Controlling the minimum direct gap of Li2TaNbO6 (R3) with the biaxial strain in the (0001) plane

Runs with PBEsol in GPAW were used to locate the biaxial strain in the (0001) plane at which the minimum direct gap of Li2TaNbO6 (R3) equals 3.865 eV to within 0.005 eV. Before these calculations, the structures had been relaxed with PBE. We can run the calculations at 0, +1, +2 and +3 % and at no other setting.

The first run, at 0 %, gives 3.919 eV. The first result, taken at the outermost setting, exceeded the target. The search can only move one way from there, so +2 % followed, giving 3.865 eV. That is within the tolerance, so the search stops here.